At which pressure does the band gap of TaNbO5 (C2/m) reach 1.84 eV within 0.01 eV? Determined by calculations with PBEsol in VASP 6.6.1. Of all settings, only 0, 1.5, 3 and 6 GPa can be used for runs.

Starting at 0 GPa, the result is 1.80 eV. With the value from the extreme setting too low, the search moves inward to 1.5 GPa, which gives 1.82 eV. A straight line through the last two runs reaches the target at about 3.0 GPa. The nearest available setting, 3 GPa, gives 1.84 eV. The search is complete after three runs, as this result lies within tolerance.